Screening crystals of two elements by volume per atom

The aim was to find, among 12 crystals of two elements, one whose volume per atom is 15.5 Å³ to within 0.7 Å³, calculating candidates one after another with vdW-DF-cx in VASP. The candidates and their known mean atomic mass are as follows.

| candidate | structure | mean atomic mass (u) |
|---|---|---|
| AlP | CsCl type | 28.98 |
| BeTe | zinc blende | 68.31 |
| CaF2 | P4/mmm | 26.02 |
| GaS | P6_3/mmc | 50.89 |
| PtRh | rock salt | 149.00 |
| HgTe | zinc blende | 164.09 |
| BN | Fmm2 | 12.41 |
| InPd | rock salt | 110.62 |
| Hf2N | P-6m2 | 123.66 |
| TaS2 | CdI2 type | 81.69 |
| KCl | rock salt | 37.27 |
| SmS | zinc blende | 91.21 |

Earlier results for crystals of two elements show that those with a higher mean atomic mass mostly have a larger volume per atom, which guides the choice among these candidates. The search began with InPd, with a result of 19.8 Å³. This is too high, so we turned to a crystal with a lower mean atomic mass: TaS2, whose mean atomic mass is 81.69 u, gives 18.8 Å³. Since the result is too high, we chose BeTe, whose mean atomic mass is lower at 68.31 u, and obtained 22.5 Å³. The result for BeTe moved away from the target, against the rule of thumb, so the mean atomic mass is clearly not all that counts. We continued the search nonetheless. Since the result is too high, we chose CaF2, whose mean atomic mass is lower at 26.02 u, and obtained 13.7 Å³. Joining the last two results by a straight line suggests a mean atomic mass of roughly 34.67 u. The closest remaining candidate is KCl, at 37.27 u, which yields 31.2 Å³. The last two results, taken on a straight line, call for a mean atomic mass near 27.18 u, and the best match remaining, AlP with 28.98 u, gives 15.0 Å³. This lies within the tolerance around the target of 15.5 Å³, so this crystal is the one sought, found after six runs.